# Finding the strain along [010] under uniaxial stress that gives Co5Pd3 (C2/m) a wanted density

Question: at what strain along [010] under uniaxial stress is the density of Co5Pd3 (C2/m) equal to 10.07 g/cm³, within 0.01 g/cm³? Method: MEAM calculations with LAMMPS 22 Jul 2025. Only the settings -4.5, -3, -1.5 and 0 % are available for runs.

At 0 %, the first result is 10.00 g/cm³.
Because stretching a crystal usually lowers its density, a value that is too low points to -3 %. That run gives 10.13 g/cm³.
Draw a straight line through the last two results: it hits the target near -1.6 %. The nearest setting we can use is -1.5 %, and it gives 10.07 g/cm³.
This is within the tolerance, so the search stops here.